### Screening crystals of space group F-43m that contain sulfur by band gap

Which of 9 crystals of space group F-43m that contain sulfur has a band gap of 2.73 eV, within 0.20 eV? The band gap is calculated for one candidate at a time with HSE06@PBE in GPAW. Before these calculations, the structures had been relaxed with PBEsol, which is a different method. The mean atomic mass is known for all candidates and is given below.

| candidate | mean atomic mass (u) |
|---|---|
| Rb8GeSnS8 | 62.9 |
| MgAl4CdS8 | 35.8 |
| ZnSO4 | 26.9 |
| CaSO4 | 22.7 |
| CsRbSCl6 | 51.5 |
| Cd8Te6SeS | 111.0 |
| MgZnAl4S8 | 32.4 |
| Zn8SeS6O | 50.6 |
| MgIn4HgS8 | 67.2 |

Earlier results for crystals of space group F-43m that contain sulfur show that those with a higher mean atomic mass mostly have a smaller band gap. This rule guides the choice of the next candidate.

Candidate 1 is CaSO4, with a calculated band gap of 6.68 eV.

Too high. Following the rule of thumb, we pick MgIn4HgS8, with a higher mean atomic mass of 67.2 u. The result is 1.93 eV.

Linear estimate from the last two results: mean atomic mass about 59.7 u. The nearest remaining candidate, Rb8GeSnS8 at 62.9 u, gives 3.16 eV.

The search ends here without a match. From the results so far and the rule that guided the search, the wanted crystal should have a mean atomic mass between 62.9 u and 67.2 u. None of the untried candidates falls in that range. The closest result was that of Rb8GeSnS8, at 3.16 eV.